Selecting from crystals that contain nitrogen a crystal with a chosen Young's modulus

Among 11 crystals that contain nitrogen, we look for one whose Young's modulus is 158 GPa, to within 7 GPa. Each candidate is calculated in turn with PBE, using VASP 6.6.1.

We begin from the volume per atom of the candidates, available from earlier calculations and listed below.

```
candidate   structure  volume per atom (Å³)
Sc3GaN4         Pm-3m                 11.22
AlB2PN2         I-4m2                  9.46
AlWCN            P3m1                 12.00
ZrCrN2         P4/mmm                 10.90
HfVCN          P4/mmm                 10.76
YScInN3          P3m1                 13.08
ZrTiN            Cmmm                 14.29
GaIn3N4         P-43m                 14.93
ScAl5N6          P31m                 11.21
Al2Ga3InN6      P-4m2                 12.02
InAlN2          P-4m2                 13.11
```

Among crystals that contain nitrogen, a larger volume per atom has mostly gone together with a lower Young's modulus in earlier results, and the search makes use of this.

The search starts with ZrTiN. Its Young's modulus is 264 GPa. This is too high, so the next candidate should have a larger volume per atom: GaIn3N4, with a volume per atom of 14.93 Å³. It gives 158 GPa. Since the result is within the tolerance, the search has found its crystal.